**The strain along [001] under uniaxial stress at which Ni3PtSi3Ge (Pm) reaches the wanted mean nearest-neighbour distance**

You wanted to know what strain along [001] under uniaxial stress brings the mean nearest-neighbour distance of Ni3PtSi3Ge (Pm) to 2.3138 Å, give or take 0.0010 Å. I ran r2SCAN calculations in the unnamed code to find out. I should mention that I'm limited to -3, -1.5, 0, +1.5 and +3 %, and runs at any other setting aren't possible.

I started at 0 %, which gave 2.3178 Å. So far the value had come out too high. As stretching a crystal usually moves its atoms apart, the sensible next step was −1.5 %, and that run gave 2.3133 Å. That falls within the tolerance, so no further runs were needed.